For WSiC2 (R3m), we vary the thickness of a film with (11-20) faces until the mean nearest-neighbour distance matches 1.883 Å within 0.001 Å. All runs use PET-MAD-S 1.6 in UPET 0.3.1. The available settings are limited to 4.7, 6.2, 7.8 and 9.3 Å.

The first run, at 6.2 Å, gives 1.867 Å. The value falls short of the target. To find the direction, we run a second calculation at 9.3 Å, which gives 1.883 Å. This lies within the tolerance of the target, and the search ends here.